Question: at which strain along [100] under uniaxial stress does the density of Co2Ni3Si10 (Immm) come to 5.050 g/cm³, within 0.006 g/cm³? I answer it with PBEsol calculations in VASP 6.6.1. I can only run the calculation at -3, -1.5, 0, +1.5 and +3 %.

The first run, at 0 %, gives 5.018 g/cm³.

So far the result is too low. I know that stretching a crystal usually lowers its density. That points to -3 %, and there I got 5.075 g/cm³.

The last two points, joined by a straight line, put the target near -1.7 %. Closest available: -1.5 %. It gives 5.047 g/cm³.

That meets the target of 5.050 g/cm³, and I end the search.